We determine, through calculations with PBEsol in GPAW 26.7.0, the biaxial strain in the (001) plane at which the band gap of Mg4SiSnO8 (F-43m) equals 3.24 eV within 0.01 eV. Because the runs could be performed only at -2.4, -1.6, -0.8 and 0 %, the search for the wanted value is restricted to these settings.

The search opens with a run at 0 %, which gives 3.13 eV. With the first run at a limit of the range and its value too low, the search could move in one direction only. It turned next to -0.8 %, and the result was 3.17 eV. A straight line through the last two runs reaches the target at about -2.20 %. The nearest available setting is -2.4 %, which gives 3.25 eV. That is close enough to the target of 3.24 eV, and the search is complete after three runs.